## GaS (single layer): strain along the line at right angles to a shortest lattice vector under uniaxial stress required for a given maximum zone-centre phonon frequency without LO shift

Calculations with PBE in GPAW are used to find the strain along the line at right angles to a shortest lattice vector under uniaxial stress at which the maximum zone-centre phonon frequency without LO shift of GaS (single layer) equals 354.16 cm⁻¹ to within 0.80 cm⁻¹. The search is confined to 0, +1.5, +3 and +6 %, since runs are possible at these settings only.

Run 1 at 0 %: 357.68 cm⁻¹.
Setting +1.5 % was chosen next. The first run, at the end of the available range, had given a value above the target, which leaves only settings on one side. The run with +1.5 % gives 353.68 cm⁻¹.
This agrees with the target within tolerance, which ends the search.